### Search for the pressure at which Li3Ag2F5 (I4/mmm) reaches a target volume per atom

For Li3Ag2F5 (I4/mmm), the pressure is varied until the volume per atom is 9.39 Å³ within 0.03 Å³. All runs use LDA in SIESTA. The available settings are limited to 0, 1.5, 3, 4.5 and 6 GPa.

First run at 0 GPa: 9.93 Å³. The current value is too high. It is known that pressure lowers the volume per atom. The next setting is therefore 3 GPa, giving 9.60 Å³. A straight line through the last two runs reaches the target at about 4.9 GPa. The nearest available setting, 4.5 GPa, gives 9.45 Å³. The change was in the right direction but insufficient, so 6 GPa is next: 9.32 Å³. No available setting gives 9.39 Å³ within the tolerance. It falls between the results for 4.5 GPa and 6 GPa, and the closer of these is 4.5 GPa, with 9.45 Å³. Linear interpolation suggests about 5.2 GPa.